**Search among crystals that contain sulfur for a target mean nearest-neighbour distance**

Target: a mean nearest-neighbour distance of 2.63 Å (within 0.01 Å) among 10 crystals that contain sulfur. Candidates are calculated one at a time with PBE+D3(BJ) using Quantum ESPRESSO.

Each candidate with its known mean atomic mass:

| candidate | mean atomic mass (u) |
|---|---|
| As2S3 (P-1) | 49 |
| AlIn2Te2S2 (P3m1) | 82 |
| Li2Ag4S3 (P-3m1) | 60 |
| ZnCd2HgSe2S2 (R3m) | 89 |
| Cd2SeS (P-4m2) | 84 |
| Al8Se7S (P3m1) | 50 |
| In4Se3S (P3m1) | 91 |
| In2Se2S (P3m1) | 84 |
| Zn5Se3S2 (I-4m2) | 63 |
| Sn4Te2Se5S (P3m1) | 96 |

In earlier results for crystals that contain sulfur, those whose mean atomic mass is higher mostly have a larger mean nearest-neighbour distance. The selection follows this rule, restricted to crystals that contain sulfur.

1. A first calculation for ZnCd2HgSe2S2 yields 2.49 Å.
2. Too low: the search moves to a higher mean atomic mass, choosing Sn4Te2Se5S (96 u). The result is 2.76 Å.
3. By linear estimate from the last two results, the target lies near a mean atomic mass of 93 u. The closest remaining candidate, In4Se3S at 91 u, gives 2.63 Å.

This crystal is the one sought, and the search ends after three runs.